I searched for the strain along [100] under uniaxial stress at which the density of TiGeO4 (P2_1/c) comes to 5.240 g/cm³, with a tolerance of 0.004 g/cm³, running PBEsol in Quantum ESPRESSO. I can only run the calculations at -4.5, -3, -1.5 and 0 %, so the answer has to come from one of those settings.

I started at 0 % and got 5.152 g/cm³.

The current value is too low. I went to -3 % because stretching a crystal usually lowers its density, and that run returned 5.209 g/cm³.

Fitting a straight line to the last two points puts the target near -4.6 %, so I ran the closest available setting, -4.5 %, and got 5.242 g/cm³.

That meets the target: at -4.5 % I get 5.242 g/cm³, after three runs in total.